Using VASP with HSE06, we locate the share of Mg replaced by Zn at which Mg2GeO4 (spinel) reaches an effective electron mass of 0.319 mₑ to within 0.004 mₑ. The crystal structures come from a prior relaxation with PBEsol. The available settings are limited to 0, 25, 50, 75 and 100 %.

The first run, at 0 %, gives 0.346 mₑ. Since the first run starts from the edge of the range and gives too high a value, the search can only move one way. The run with 50 % follows and gives 0.297 mₑ.

The last two runs define a straight line that meets the target at about 28 %. We therefore calculate at 25 %, the nearest option, which gives 0.317 mₑ. This satisfies the tolerance, and the search concludes.